Dependence of the strain normal to the plane of SnS2 (CdI2 type) on biaxial strain in the (0001) plane

The biaxial strain in the (0001) plane at which the strain normal to the plane of SnS2 (CdI2 type) reaches 1.540 %, within 0.200 %, is sought by calculations with SevenNet-0+D3(BJ) in SevenNet. Runs are possible only at the following settings: -2.4, -1.2, +1.2 and +2.4 %.

The search is started at +2.4 %, where -2.390 % is obtained. The value obtained so far is too low. Since a crystal that is stretched in a plane usually gets thinner across it, -1.2 % was run next, and 1.000 % was obtained. The direction of the last step was correct, though not sufficient. At -2.4 %, further along, 1.962 % is obtained. 1.540 % is bracketed by the results for -2.4 % and -1.2 %, two neighbouring settings, but neither result is within the tolerance, so no setting is found. The nearest result, 1.962 %, was obtained for -2.4 %. Interpolation along a straight line between the two gives about -1.9 %.